The task was to identify which of 10 crystals of space group P-6m2 has a density of 2.29 g/cm³ within 0.20 g/cm³. The density was computed successively for individual candidates with PBEsol in VASP 6.6.1. For all candidates, the mean atomic mass is known in advance, as listed below.

```
candidate  mean atomic mass (u)
SrMg3                        40
Si                           28
TiSi                         38
TiSi2                        35
GaO                          43
K2AuH3                       46
La2Ni2I                     104
LiInPt                      106
Ti3Al                        43
Tl2SbP3                     104
```

Among crystals of space group P-6m2, a higher mean atomic mass has mostly been found together with a higher density in earlier results, and the selection of candidates was guided accordingly.

For LiInPt, the first candidate, the calculation yields 11.13 g/cm³.

As the result exceeds the target, we turned to a crystal with a lower mean atomic mass, namely Si (28 u), which yields 2.33 g/cm³.

This crystal thus satisfies the target of 2.29 g/cm³ within the tolerance and is the one sought.